## Finding the biaxial strain in the (001) plane that gives Al4In4SbAs7 (Pm) a chosen strain normal to the plane

This section searches for the biaxial strain in the (001) plane that brings the strain normal to the plane of Al4In4SbAs7 (Pm) to 0.6 %, to within 0.1 %, using MACE-MPA-0 calculations in MACE. The choice is limited to -1, -0.5, +0.5 and +1 %, since these are the only settings at which runs can be made.

The result of the first run, at -1 %, is 1.2 %. Here the value is too high, and a crystal that is stretched in a plane usually gets thinner across it. This points to +0.5 % as the next setting, which yields -0.6 %. A linear estimate from the last two results places the target near -0.50 %, so the next run is at -0.5 %, the closest setting. It gives 0.6 %. The result lies within the tolerance, and the search stops here.

The table below lists every run described above, in the order in which it was made.

```
strain (%),normal strain (%)
-1,1.2
0.5,-0.6
-0.5,0.6
```